We search 10 crystals of three elements for one with a band gap of 3.398 eV, within 0.100 eV, computing candidates one by one with PBE in the unnamed code. From earlier calculations, the mean nearest-neighbour distance of every candidate is already known:

| candidate | structure | mean nearest-neighbour distance (Å) |
|---|---|---|
| AlInO3 | R3m | 1.957 |
| Ga3InP4 | Amm2 | 2.407 |
| TaNb2N3 | Amm2 | 2.228 |
| Ti3WSi8 | Cm | 2.499 |
| Sc3Ga5N8 | P3m1 | 1.996 |
| LiAg3O2 | Ibam | 2.099 |
| HfGeO4 | Cmmm | 1.960 |
| Zr3HfO8 | Cmmm | 2.109 |
| CaWO4 | I4_1/amd | 1.889 |
| Co2SiGe | P4/mmm | 2.477 |

For crystals of three elements, earlier results mostly pair a larger mean nearest-neighbour distance with a smaller band gap. Candidates are picked with this in mind.

1. A first run on Ga3InP4 yields 0.890 eV.
2. Since the result falls short, the next pick has a smaller mean nearest-neighbour distance: Sc3Ga5N8 at 1.996 Å, yielding 1.927 eV.
3. With the result too low, we turn to CaWO4, which has a smaller mean nearest-neighbour distance (1.889 Å). Result: 4.406 eV.
4. The linear estimate from the last two results is a mean nearest-neighbour distance of about 1.933 Å. AlInO3, with 1.957 Å, is nearest among those left and gives 2.050 eV.

Of all the crystals tried in four runs, CaWO4 came closest, at 4.406 eV. The results and the rule guiding the search point to a mean nearest-neighbour distance between 1.889 Å and 1.957 Å for the wanted crystal, yet no untried candidate lies in that window, so the search stops without a match.